The aim is to find the strain along [0001] under uniaxial stress at which the volume per atom of ZnO (wurtzite) comes to 12.316 Å³, within 0.009 Å³, using PBE calculations in VASP. Calculations can be carried out only at the following settings: -2, -1, 0, +1 and +2 %.

The first run, at 0 %, gives 12.411 Å³. Because stretching a crystal usually gives it more volume, a value that is too high indicates which side to search next. The choice is -1 %, giving 12.365 Å³.

The last two runs, joined by a straight line, put the target near -2.1 %. -2 % is the closest available setting and gives 12.319 Å³. Here the result falls within the tolerance, which concludes the search.